Calculations with PBEsol in SIESTA are used to determine the pressure at which the density of AgW3 (Cmmm) comes to 17.45 g/cm³, within a tolerance of 0.01 g/cm³. The calculations, however, can only be carried out at 0, 1.5, 3 and 4.5 GPa, and at no other settings.

The first run, at 3 GPa, gives 17.35 g/cm³.

The result up to this point is too low. It is known that pressure raises the density, so the setting has to be shifted accordingly, and with 4.5 GPa the calculation gives 17.45 g/cm³. The result is close enough to the target value of 17.45 g/cm³ to fall within the tolerance, and the search is complete after two runs.